The question here concerns SiO2 (P3_221): what biaxial strain in the (0001) plane brings its density to 2.78 g/cm³, give or take 0.01 g/cm³? Calculations with LDA, carried out in VASP 6.6.1, provide the answer. A run is possible at each of -1.6, -0.8, 0, +0.8 and +1.6 %, and these are the only settings we can use.

Starting at 0 %, we obtain 2.70 g/cm³. The result up to this point is too low. It is known that stretching a crystal usually lowers its density, so the setting has to be shifted accordingly, and with -0.8 % the calculation gives 2.74 g/cm³. From the last two points, a straight line hits the target at about -1.60 %. Running at -1.6 %, as close as the settings allow, yields 2.78 g/cm³. This meets the target of 2.78 g/cm³ within the tolerance, and so the search is finished.

To close this part, the table below summarizes every run in the sequence in which it was carried out.

```
strain (%)  density (g/cm³)
0                      2.70
-0.8                   2.74
-1.6                   2.78
```